### Worked exercise: setting the mean nearest-neighbour distance of Ba2TiSnO6 (P4/mmm) through the pressure

Using PBEsol in VASP, we searched for the pressure at which the mean nearest-neighbour distance of Ba2TiSnO6 (P4/mmm) equalled 2.1517 Å within 0.0010 Å. The available settings were 0, 2, 4 and 6 GPa, and no calculations were made between or beyond them.

The search started with a run at 0 GPa, which gave 2.1598 Å.

The result so far was too high. Since pressure usually brings the atoms closer together, the next run used 2 GPa, which gave 2.1518 Å. With the result inside the tolerance around the target of 2.1517 Å, the search finished after two runs.